This section determines the pressure for which Si3Ge (R3m) attains a volume per atom of 20.97 Å³, to within 0.02 Å³, using PBE calculations in CP2K 2026.2. For this question, the available settings are 0, 0.5, 1 and 1.5 GPa. Runs at any setting in between cannot be made.

The first calculation, at 0 GPa, gives 21.21 Å³. So far the value is too high. Since pressure lowers the volume per atom, the next setting should lie on the side that corrects this, and 0.5 GPa was chosen. It gave 21.08 Å³.

Drawing a straight line through the last two runs places the target near 0.92 GPa. The closest setting that can be used is 1 GPa, and there the result is 20.96 Å³. This is close enough to the target to end the search, which took three runs in total.